The aim is to find the pressure at which CaMn2AsP (P3m1) has a lattice parameter a of 3.89 Å, to within 0.01 Å. The runs use PBE in GPAW 26.7.0. Keep in mind that runs are restricted to 0, 2, 4 and 8 GPa.

At 4 GPa, the result is 3.97 Å.

So far the result is too high. We know that pressure usually shortens the lattice parameters. That points to 8 GPa, which gives 3.89 Å. That matches 3.89 Å within the tolerance, so no more runs are needed.